**ZrSnS4 (P2/m): pressure required for a given density**

We look for the pressure at which ZrSnS4 (P2/m) has a density of 4.51 g/cm³, within 0.01 g/cm³. The runs use LDA in CP2K. The set of settings for which results can be obtained is limited to 0, 0.5, 1, 1.5 and 2 GPa.

The search begins at 0 GPa, where the value is 4.41 g/cm³. The value so far is too low. Since pressure raises the density, the next run uses 0.5 GPa. It gives 4.46 g/cm³.

From the last two runs, a straight line puts the target near 1.00 GPa. Taking the closest setting, 1 GPa, gives 4.51 g/cm³. This meets the target 4.51 g/cm³ within the tolerance. The search ends, having taken three runs.

The table below collects every run described so far, in the sequence in which they were performed.

| pressure (GPa) | density (g/cm³) |
|---|---|
| 0 | 4.41 |
| 0.5 | 4.46 |
| 1 | 4.51 |